We are given 14 crystals that contain aluminium. We look for one whose electronic permittivity equals 9.2 to within 0.2. Each candidate is calculated separately with PBEsol in the unnamed code. We already know the minimum direct gap for every candidate from earlier calculations. They are collected in the following table.

```
candidate	minimum direct gap (eV)
Na2AlGaS4 (I-4)	3.0
Al4GaAs5 (I-4)	1.6
Al4CdAs4Se (R3m)	1.4
ZnAlInO4 (Imma)	2.1
Al3Ga2AsP4 (R3m)	1.5
Sc2AlGaO6 (P-6m2)	3.4
AlAuS2 (P6_3/mmc)	1.7
AlAgS2 (P6_3/mmc)	1.8
ZnAlPSe (R3m)	2.0
Al3As2P (Imm2)	1.5
YAlCO (P6_3mc)	2.1
Ba2TaAlO6 (Fm-3m)	3.7
LiAlO2 (I-42d)	5.2
Zn2AlCuS4 (I-42m)	1.7
```

We can use a trend found in earlier results for crystals that contain aluminium. In these crystals, the electronic permittivity is mostly lower where the minimum direct gap is larger. That guides our choice.

The search begins with Na2AlGaS4, which gives 4.5. The result falls short of the target. The next candidate should have a smaller minimum direct gap. We take Al4CdAs4Se, whose minimum direct gap is 1.4 eV, and obtain 9.2. The result agrees with the target 9.2 within the tolerance. The search ends with this crystal after two runs.